Calculations with PBE in Quantum ESPRESSO 7.5 were used to find at which biaxial strain in the (0001) plane the maximum zone-centre phonon frequency without LO shift of BeO (wurtzite) came to 859 cm⁻¹, within 2 cm⁻¹. Runs were possible only at 0, +1.2, +2.4 and +3.6 %.

The first calculation was done at +2.4 % and gave 833 cm⁻¹. Since the result was too low and a single run did not show the direction, +3.6 % was tried next. The value there was 822 cm⁻¹. A straight line through the last two runs reached the target at about −0.4 %. The nearest available setting was 0 %, which gave 859 cm⁻¹. The result matched the target of 859 cm⁻¹ within the tolerance, and no further runs were made.